## Pressure and the change in volume per atom of CaTe (rock salt): locating a target value

The task is to find the pressure at which CaTe (rock salt) has a change in volume per atom of −7.617 %. A deviation of 0.500 % is allowed. Each run is a calculation with r2SCAN+D3(BJ), done in VASP 6.6.1. The runs can be done at 2, 4, 6 and 8 GPa. No other settings are possible.

Start with 2 GPa. The calculation returns −4.271 %. The first run used a setting at one end of the range, and its value is too high. Only settings on one side remain. The next run uses 6 GPa. It gives −10.762 %.

Fit a straight line to the last two points. The target falls at about 4.1 GPa. So the next run is at 4 GPa. It gives −7.782 %. The target of −7.617 % is reached within the tolerance. The search ends after three runs.